Calculations with PBE in VASP are used to find the biaxial strain in the (0001) plane at which Ti (hcp) has a c-axis Drude plasma energy of 3.929 eV, within 0.004 eV. Calculations can be performed at -2.4, -1.6, -0.8 and 0 % only.

The first run, at -1.6 %, gives 3.941 eV. This is too high, and one run does not show which way to go. A second run at -0.8 % gives 3.928 eV. With this result inside the tolerance, the workflow finishes after two runs.